### Tuning the mean nearest-neighbour distance of SiSn (Cm) by share of Si replaced by Pb

Goal: find the share of Si replaced by Pb that brings the mean nearest-neighbour distance of SiSn (Cm) to 2.69 Å, give or take 0.02 Å. Method: PBEsol, code: VASP 6.6.1. The setup allows runs at 0, 25, 50, 75 and 100 % and at nothing in between.

Our first setting is 25 %. It gives 2.63 Å. We are below the target and do not yet know which way to move. So the next run is at 75 %, which gives 2.77 Å. The linear estimate from the two latest results is about 46 %. At 50 %, the nearest available setting, the result is 2.68 Å. This is close enough to the target of 2.69 Å, and the search stops after three runs.